The task is to find which of 10 crystals of space group R-3m that contain oxygen comes to a minimum direct gap of 2.711 eV, allowing 0.050 eV. The candidates are calculated with r2SCAN+D3(BJ)-ATM in the unnamed code, one at a time. From previous calculations, the formation energy is known for all of the candidates. These values are collected in the table.

| candidate | formation energy (eV/atom) |
|---|---|
| AlGaAg2O4 | -1.81 |
| YAuO2 | -2.47 |
| CuAg3O2 | -0.24 |
| Ba2CuO2F | -2.59 |
| YCuO2 | -2.61 |
| NaYO2 | -3.09 |
| MgZnO2 | -2.29 |
| AlGaCu2O4 | -1.90 |
| YAgO2 | -2.50 |
| AlGaAu2O4 | -1.72 |

Among crystals of space group R-3m that contain oxygen, the minimum direct gap has mostly been found to decrease as the formation energy becomes higher in earlier results, so this helped decide which candidate to try next.

For the first candidate, AlGaAu2O4, the calculated minimum direct gap is 2.168 eV. Since the result is below the target, a crystal with a lower formation energy is chosen next. This is AlGaCu2O4, whose formation energy is -1.90 eV/atom, and it gives 2.685 eV. The result is within the tolerance, which means this crystal is the answer, found after two runs.